Target: a lattice parameter c of 28.38 Å for ZrHf4Se8S2 (P-3m1), within 0.08 Å, reached by adjusting the pressure. Method: PBE+D3(BJ), in VASP. We can perform runs at 0, 1.5, 3, 4.5 and 6 GPa, but at no other settings.

Run 1 is made at 3 GPa. It gives 28.89 Å.
Because pressure usually shortens the lattice parameters, a result that is too high tells us which side to search next. The protocol takes 6 GPa and obtains 28.37 Å.
With this the target of 28.38 Å is met within the tolerance, and the search is complete.
An exact value of 28.38 Å would, by interpolation, lie at about 5.94 GPa.